This entry identifies which of 15 crystals of space group R3m has a volume per atom of 22.1 Å³, within 0.6 Å³. It calculates the volume per atom for one candidate at a time with LDA in CP2K. The candidates and their known mean atomic masses are as follows.

\begin{tabular}{lr}
\hline
candidate & mean atomic mass (u) \\
\hline
Cs2CdSeSO6 & 53.2 \\
In2TeSe & 109.1 \\
In7AsP6 & 76.0 \\
Al2GaAs2N5 & 34.4 \\
CdSnSb2 & 118.7 \\
SiGe6Sn3 & 82.0 \\
In5AsP3N & 75.6 \\
Sc2GeTe2Se2 & 82.2 \\
CdSiSb2 & 96.0 \\
SnSb2Te2Se2 & 110.8 \\
MnCdS2 & 57.9 \\
CdHgSeS & 106.0 \\
Al3GaInAs5 & 64.0 \\
YInTeSe & 102.6 \\
Ga3In2P5 & 59.4 \\
\hline
\end{tabular}

In earlier results for crystals of space group R3m, the volume per atom is mostly larger when the mean atomic mass is higher. The candidates are chosen with this in mind.

The first result, for CdSiSb2, is 29.9 Å³. Too high. A candidate with a lower mean atomic mass follows, namely Ga3In2P5 at 59.4 u, and yields 21.8 Å³. The search ends here, after two runs, with this crystal as the answer.